# Finding a crystal with a set Debye temperature among crystals that contain sulfur

Target: a Debye temperature of 409.47 K, within 5.00 K. Candidates: 11 crystals that contain sulfur. Each is calculated in turn with PBEsol in VASP. The volume per atom of each candidate is known from earlier calculations. The values are listed below.

| candidate | structure | volume per atom (Å³) |
|---|---|---|
| Mg3Zn2CdS6 | C2 | 21.7 |
| Na3Y2InS6 | C2/m | 21.7 |
| Mg4TeS3 | Cm | 24.9 |
| B2S3 | P3_121 | 17.4 |
| Zn3Te2S | I-4m2 | 24.8 |
| ZnCd2HgS4 | Amm2 | 23.5 |
| MgCd3Se2S2 | R3m | 25.9 |
| MgHg2SeS2 | I-4m2 | 25.5 |
| SnPbSeS | Pmm2 | 26.5 |
| Mg4GaInAg2S8 | Amm2 | 22.4 |
| La3LuS4 | Pm-3m | 23.2 |

For crystals that contain sulfur, earlier results link the volume per atom to the Debye temperature. A larger volume per atom mostly means a lower Debye temperature. Candidates are chosen accordingly.

The first calculation is for ZnCd2HgS4. The result is 221.81 K. The result falls short. The search moves to a smaller volume per atom. The candidate is Mg3Zn2CdS6, at 21.7 Å³. The result is 310.93 K. The value lies below the target. So the next candidate should have a smaller volume per atom. B2S3 is chosen, at 17.4 Å³. Its result is 410.40 K. This is the crystal looked for. The search concludes.